This workflow looks for the biaxial strain in the (010) plane that brings the mean nearest-neighbour distance of AlInO3 (Cm) to 1.905 Å, with a tolerance of 0.001 Å. The calculations use PBEsol in VASP. No run can be made at settings other than -0.8, 0, +0.8 and +1.6 %.

The search starts at 0 %, where the result is 1.898 Å.

The next setting follows from the fact that stretching a crystal usually moves its atoms apart. Since the value so far is too low, the run is made at +0.8 %, and the result is 1.905 Å. This result is within the tolerance, so the search ends here.